Tuning the electron affinity of Al2AsP (R3m) by thickness of a film with (11-20) faces

The study seeks the thickness of a film with (11-20) faces at which Al2AsP (R3m) has an electron affinity of 4.42 eV, within 0.02 eV. We run PBE in SIESTA to find it. Runs are available at 6, 9.9, 13.9 and 17.9 Å and at no other setting.

A first calculation at 6 Å gives 4.99 eV. The opening run at the edge of the range returns a value above the target. That leaves settings on one side only, and 9.9 Å comes next, with a result of 4.47 eV. The value moves toward the target without reaching it, so the next run goes further, to 13.9 Å, and yields 4.41 eV. With this the search reaches 4.42 eV within the tolerance and stops.